Finding the strain along [100] under uniaxial stress that gives Zr2SiGeO8 (I-4) a chosen volume per atom

The question here is which strain along [100] under uniaxial stress brings the volume per atom of Zr2SiGeO8 (I-4) to 10.45 Å³ within 0.01 Å³. It is answered with PET-OMat-S calculations in UPET 0.3.1. The choice is limited to -1.6, -0.8, 0, +0.8 and +1.6 %, because runs were possible only at these settings.

At 0 %, the first calculation gives 10.42 Å³. Up to this point the value was too low. It is known that stretching a crystal usually gives it more volume, so the search moved to +1.6 % and obtained 10.48 Å³. From a straight line through the last two runs, the target should be reached near +0.80 %. The run at +0.8 %, the nearest available setting, gives 10.45 Å³. The run at +0.8 % gives 10.45 Å³, which meets the target of 10.45 Å³. In total, three runs were needed.

For reference, the runs above are listed in the table below in the order they were performed.

```
strain (%)	volume per atom (Å³)
0	10.42
1.6	10.48
0.8	10.45
```